Adjusting pressure to reach a target entropy at 298 K for Sb (R-3m)

Search over pressure for Sb (R-3m): the entropy at 298 K should come to 45.1 J/(K·mol of atoms) within 0.1 J/(K·mol of atoms). Calculations: PBEsol, VASP 6.6.1. Calculations can be done at 0, 0.5, 1 and 2 GPa only.

Starting at 0 GPa, the result is 46.1 J/(K·mol of atoms). First run at an extreme setting: the value is too high. All remaining settings lie on one side of it. Next is 1 GPa, with a result of 45.6 J/(K·mol of atoms).

From a linear estimate, the target lies at about 2.00 GPa. Running the nearest setting, 2 GPa: 45.1 J/(K·mol of atoms). This meets the target within the tolerance, and no further runs are needed.